A value of the strain along [0001] under uniaxial stress is looked for at which the minimum direct gap of MgZnO2 (P3m1) lies within 0.007 eV of 3.277 eV. The calculations are done in VASP with G0W0@PBE. The crystal structures used here had been relaxed beforehand with a different method, PBE. For this question, the settings at which runs can be carried out are 0, +1.2, +2.4 and +3.6 %, and no others.

First, the calculation is run at 0 %, giving 3.414 eV. The first run was made at an end of the range, and the value obtained was too high. Only the settings on one side therefore remain, so +2.4 % is tried next. It gives 3.329 eV. By a linear estimate through the last two points, about +3.9 % would be needed. The run is therefore made at +3.6 %, the nearest available setting, and gives 3.276 eV. The difference from the target, 3.277 eV, is now within the tolerance, so the search can be ended.